### Finding the share of P replaced by Sb at which BP (zinc blende) reaches a chosen longitudinal speed of sound

For BP (zinc blende), the question is what share of P replaced by Sb gives a longitudinal speed of sound of 8.235 km/s, within 0.200 km/s. Runs at different settings were calculated in UPET with PET-OMAD-S. No settings other than 0, 25, 50, 75 and 100 % can be used in the calculations.

A first run is made at 50 %, and it gives 7.073 km/s.

Because the result is too low and the direction is not yet known, a second run is made at 0 %. This gives 10.597 km/s.

Following a straight line through the last two points, the target should be reached at about 34 %. At 25 %, the closest setting available, the result is 8.299 km/s.

Since this lies within the tolerance, no further runs are needed.

All of these runs are collected in the following table, in the order they were carried out.

| share replaced (%) | longitudinal speed of sound (km/s) |
|---|---|
| 50 | 7.073 |
| 0 | 10.597 |
| 25 | 8.299 |